**Band gap of Ga7Sb3As4 (R3) as a function of share of As replaced by P**

For Ga7Sb3As4 (R3), which share of As replaced by P gives a band gap of 0.20 eV? Within 0.03 eV is close enough. Calculations with PBE in VASP 6.6.1 will tell. We can only run the calculations at 0, 50, 75 and 100 %.

To begin, we take 0 %. This yields 0.00 eV.

Starting at an extreme setting gave a value that was too low. Only one direction is now open. The next run uses 50 % and returns 0.20 eV.

The result falls within the tolerance. No further runs are needed.